## Search for a specified maximum gap near the Fermi level in antimony-doped crystals

Which of 11 antimony-doped crystals has a maximum gap near the Fermi level of 0.859 eV, within 0.100 eV? We answer this by calculating the maximum gap near the Fermi level of one candidate after another with r2SCAN+D3(BJ)-ATM in the unnamed plane-wave code. The distance to the site's neighbours of each candidate is known from earlier calculations and is listed below.

```
candidate,crystal structure,defect,mean distance to neighbours (Å)
SrCu2SiS4,I-42m,"Sb-doped, cell of 32 atoms",2.48
In2Si2O7,Fd-3m,"Sb-doped, cell of 44 atoms",1.96
Zr3Se4S2,R3,"Sb-doped, cell of 36 atoms",2.90
ZrGeTe4,Cmc2_1,"Sb-doped, cell of 36 atoms",2.92
BP,wurtzite,"Sb-doped, cell of 72 atoms",2.15
LiTaO3,R3c,"Sb-doped, cell of 70 atoms",1.98
Hf3TiO8,P-43m,"Sb-doped, cell of 48 atoms",2.01
MoS2,–,"Sb-doped, sheet, cell of 36 atoms",2.55
Ga2CuAgTe2Se2,C2,"Sb-doped, cell of 40 atoms",2.59
ZrO2,P2_1/c,"Sb-doped, cell of 48 atoms",2.20
GaAs,zinc blende,"Sb-doped, cell of 32 atoms",2.74
```

Earlier results for antimony-doped crystals show that those with a larger distance to the site's neighbours mostly have a smaller maximum gap near the Fermi level. This guides the choice of candidates.

As the first candidate, Sb-doped SrCu2SiS4 has a maximum gap near the Fermi level of 1.159 eV. Being above the target, the result calls for a larger distance to the site's neighbours. The next candidate, Sb-doped MoS2 at 2.55 Å, gives 0.874 eV. This crystal is therefore the one sought, found after two runs.